# Selecting from crystals that contain hafnium by formation energy

Among 15 crystals that contain hafnium, which has a formation energy of -0.4772 eV/atom, within 0.1000 eV/atom? We calculate the formation energy for one candidate after another with r2SCAN in VASP 6.6.1.

Earlier calculations give the following values of mean nearest-neighbour distance for the candidates.

| candidate | mean nearest-neighbour distance (Å) |
|---|---|
| Ba2HfNbO6 (P4/mmm) | 2.2286 |
| NaLaHf2O6 (Imm2) | 2.1285 |
| HfTaN2 (P-6m2) | 2.2196 |
| Hf2InCuO6 (R3) | 2.0421 |
| HfB (rock salt) | 2.4119 |
| HfTiN2 (R-3m) | 2.1875 |
| HfReSi (P-62m) | 2.5729 |
| Hf2AlPt (Pmmm) | 2.8784 |
| ZrHfGa (Ima2) | 2.7973 |
| HfTi2W3N6 (P3m1) | 2.1737 |
| Hf2Ta3C5 (R-3m) | 2.2526 |
| Hf5S2N5 (C2/m) | 2.2240 |
| HfPbN2 (P4/nmm) | 2.1189 |
| HfTiO4 (Pmmm) | 2.0007 |
| HfWO5 (Pm) | 1.8932 |

Among crystals that contain hafnium, a larger mean nearest-neighbour distance mostly goes with a higher formation energy, according to earlier results. The search uses this rule. Start with HfWO5. The result is -2.8471 eV/atom. This is too low, so a crystal with a larger mean nearest-neighbour distance is tried next: HfReSi, whose mean nearest-neighbour distance is 2.5729 Å. It gives -0.8570 eV/atom. A straight line through the last two results puts the target at a mean nearest-neighbour distance of about 2.7026 Å. Of the remaining candidates, ZrHfGa comes nearest (2.7973 Å). It gives -0.4988 eV/atom. The condition is satisfied, and the search is complete after three runs.